Among 12 crystals that contain lanthanum, one with a formation energy of -1.0046 eV/atom within 0.1000 eV/atom is the goal. We compute the formation energy candidate by candidate with PBE in VASP. The table below collects the mean nearest-neighbour distance of every candidate, taken from earlier calculations.

\begin{tabular}{lr}
\hline
candidate & mean nearest-neighbour distance (Å) \\
\hline
La2Al2I (P6\_3/mmc) & 3.0000 \\
LaZn2Si2 (Imm2) & 2.6110 \\
LaY (NiAs type) & 3.6610 \\
LaVGe3 (P6\_3/mmc) & 2.6704 \\
LaGdPt2Bi2 (P-4m2) & 2.9680 \\
LaNdH6 (R-3m) & 2.3376 \\
La2InCu (P4/mmm) & 3.2475 \\
CaLaSn (P6\_3/mmc) & 3.3167 \\
LaMg2NbO6 (C2/m) & 2.0250 \\
La2AlNiO6 (R-3) & 2.0291 \\
Li6LaYP4 (P2/m) & 2.5782 \\
NaSr2LaTi4O12 (P-42m) & 2.0916 \\
\hline
\end{tabular}

For crystals that contain lanthanum, earlier results link a larger mean nearest-neighbour distance to a higher formation energy in most cases, and the search relies on this link. The search starts with La2Al2I, whose formation energy comes out at -0.8511 eV/atom. To bring the result down, the next candidate is LaGdPt2Bi2, whose mean nearest-neighbour distance of 2.9680 Å is smaller. It gives -1.0244 eV/atom. This matches the target of -1.0046 eV/atom, and the search stops after two runs.